The target is a minimum direct gap of 4.0 eV, within 0.1 eV. There are 12 crystals that contain tungsten to choose from. Candidates are calculated one by one, using PBE in SIESTA. The formation energy of every candidate is known from earlier calculations. Here they are.

```
candidate          formation energy (eV/atom)
CaWO4 (I4_1/a)                          −2.73
WO3 (P2_1/c)                            −2.25
WSe3 (P4/ncc)                           −0.04
ZrWN2O2 (Cm)                            −1.88
MgZnW2O8 (P2)                           −2.23
SrLaTlWO6 (F-43m)                       −2.48
W3MoO12 (Pmmm)                          −2.15
WSnO5 (Pm)                              −1.81
W2MoO9 (P-3m1)                          −2.06
WO3 (ReO3 type)                         −2.15
InCuW2O8 (P2)                           −1.89
HfWO5 (Pmn2_1)                          −2.65
```

The choice is guided by earlier results. In crystals that contain tungsten, the formation energy and the minimum direct gap mostly move in opposite directions. A higher formation energy points to a smaller minimum direct gap.

The first calculation is for W3MoO12. It gives a minimum direct gap of 0.3 eV. The value falls short. So the search moves to a lower formation energy. Next is CaWO4, with −2.73 eV/atom. It yields 4.0 eV. This is the crystal we were looking for.